### The minimum optical phonon frequency of Al2CuIr (P4/mmm) as a function of pressure: locating a target value

Our question concerns Al2CuIr (P4/mmm): which pressure yields a minimum optical phonon frequency of 126.06 cm⁻¹ within 0.70 cm⁻¹? We proceed by running PET-MAD-S 1.6 calculations in UPET. Calculations are available only at 0, 2, 4 and 8 GPa, so the answer has to be one of these settings.

The first run, at 0 GPa, gives 118.24 cm⁻¹. Too low at the outermost setting: the remaining candidates all lie on one side. Moving to 4 GPa, we obtain 126.05 cm⁻¹. The result is therefore acceptable and no further runs are needed.